The aim is to find the biaxial strain in the (0001) plane at which the mean nearest-neighbour distance of AlInAsP (R3m) reaches 2.4306 Å, within 0.0010 Å. Calculations with PBEsol in VASP 6.6.1 are used to answer this. Only the settings 0, +1, +2 and +3 % were available for the runs.

A first calculation at +3 % returns 2.4558 Å. At this point the result is too high. It is known that stretching a crystal usually moves its atoms apart. This points the search toward +1 %, where the value is 2.4390 Å.

A straight line through the last two runs reaches the target at about 0.0 %. The nearest available setting is 0 %, which gives 2.4308 Å. This meets the target of 2.4306 Å within the tolerance, so the search stops after three runs.

For reference, the runs described so far are listed below in the order of calculation.

```
strain (%)  mean nearest-neighbour distance (Å)
3                                        2.4558
1                                        2.4390
0                                        2.4308
```